### Worked exercise: finding the strain along [010] under uniaxial stress that gives Ni4SiGe (Pmn2_1) a chosen volume per atom

We want the strain along [010] under uniaxial stress at which Ni4SiGe (Pmn2_1) has a volume per atom of 11.127 Å³. A deviation of up to 0.006 Å³ is acceptable. The calculations use PBEsol in VASP 6.6.1. Only the settings -1, 0, +1 and +2 % are available for the calculations.

We begin at 0 %. The result is 11.052 Å³. Physics helps here: stretching a crystal usually gives it more volume. The current value is too low. So we move to +1 %. Its result is 11.092 Å³. A straight line through the last two runs reaches the target at about +1.9 %. The nearest available setting is +2 %. It gives 11.130 Å³. The result agrees with the target 11.127 Å³ within the tolerance. We stop after three runs.